The task is to find which of 12 crystals of space group I4/mmm comes to a mean nearest-neighbour distance of 2.30 Å, allowing 0.02 Å. The candidates are calculated with r2SCAN in the unnamed plane-wave code, one at a time.

Before the search starts, the mean atomic mass of each candidate is known. The values are given below.

| candidate | mean atomic mass (u) |
|---|---|
| GaCu2 | 66 |
| Zr2HfCN2 | 67 |
| CaPt2P2 | 98 |
| Ba2SnO4 | 65 |
| Ba2GeO4 | 59 |
| Na2La2Zr3O10 | 45 |
| BaSrCa2Ti4O12 | 34 |
| Ba2PbO4 | 78 |
| Fe | 56 |
| SrAg2Si2 | 72 |
| K4IBr2Cl | 60 |
| Sc2GaC2 | 37 |

Earlier results for crystals of space group I4/mmm show that those with a higher mean atomic mass mostly also have a larger mean nearest-neighbour distance. This was used to guide the choice of candidates. Starting with Sc2GaC2, the mean nearest-neighbour distance comes out as 2.04 Å. The value is too low. The next choice is therefore Na2La2Zr3O10, which has a higher mean atomic mass of 45 u, and its result is 2.11 Å. A linear estimate points to a mean atomic mass of about 67 u. Among the remaining crystals, Zr2HfCN2 is closest (67 u). For it, 2.29 Å is found. The result is within the tolerance, which means this crystal is the answer, found after three runs.